At what biaxial strain in the (100) plane does the minimum direct gap of PtSnS4 (P2/m) come to 2.47 eV (within 0.02 eV)? To find out, we ran PBE0@PBE calculations in GPAW 26.7.0. All geometries were relaxed with PBE+D3(BJ) beforehand. The available settings are -1, -0.5, 0, +0.5 and +1 %, and no others can be run.

Starting at -0.5 %, we get 2.39 eV.

That falls short of the target. To see which way to go we need a second run, at -1 %, and it gives 2.47 eV.

This is close enough to 2.47 eV: -1 % gives 2.47 eV. That makes two runs altogether.